Which of 10 crystals of space group Pm that contain tin has a density of states near the Fermi level of 0.277 states/eV per atom, within 0.009 states/eV per atom? I worked through them one at a time with LDA calculations in SIESTA. The table below lists the volume per atom of every candidate, as known from earlier calculations.

```
candidate    volume per atom (Å³)
Cd2Sn2Se3S                 23.388
NiCu2Sn                    12.997
HfSnTe2Se2                 27.738
CoNi2Cu3Sn2                12.640
Cu3Ag3Sn2                  15.657
Ag3Au3Sn2                  17.978
Ag3Pd3Sn2                  16.327
In3Ag3Sn2                  22.290
ZrSnSe2S2                  23.581
Ni3PdSn4                   16.500
```

Earlier results for crystals of space group Pm that contain tin suggest that the density of states near the Fermi level is mostly lower when the volume per atom is larger. That guided my choice. I began with Cd2Sn2Se3S. Its density of states near the Fermi level comes out at 0.113 states/eV per atom. The value is too low, so Ni3PdSn4 is tried next for its smaller volume per atom of 16.500 Å³. It gives 0.285 states/eV per atom. So this crystal is the answer, after two runs.